# Which of the crystals that contain sulfur has the wanted band gap

There are 13 crystals that contain sulfur to choose from. We look for one with a band gap of 1.3 eV, within 0.1 eV, calculating one candidate at a time with AM05 in ABINIT. Before these calculations, the structures were relaxed with r2SCAN.

For each candidate, the mean atomic mass is known in advance, as listed below.

```
candidate    structure  mean atomic mass (u)
Zn7SeS6           Imm2                    52
KTaS3              R3m                    63
TlBiS2            R-3m                   119
YTlS2             R-3m                    89
GeSnTeS         P4/mmm                    88
TlAsS2            R-3m                    86
Zn2BeSeS2        I-4m2                    47
KS               P-62m                    36
BaTiS3        P6_3/mmc                    56
Be2SeS           I-42d                    32
In2CdS4           Ama2                    67
CdS        zinc blende                    72
Zn2CdSeS2        I-4m2                    64
```

Among crystals that contain sulfur, a higher mean atomic mass has in earlier results mostly gone together with a smaller band gap. The search draws on this tendency. For In2CdS4, the first candidate, the calculation yields 1.1 eV. Since the value is too low, the next candidate should have a lower mean atomic mass. For Zn2CdSeS2 (64 u), the result is 1.3 eV. With this result the target is met within the tolerance. This crystal is the answer, and the search took two runs.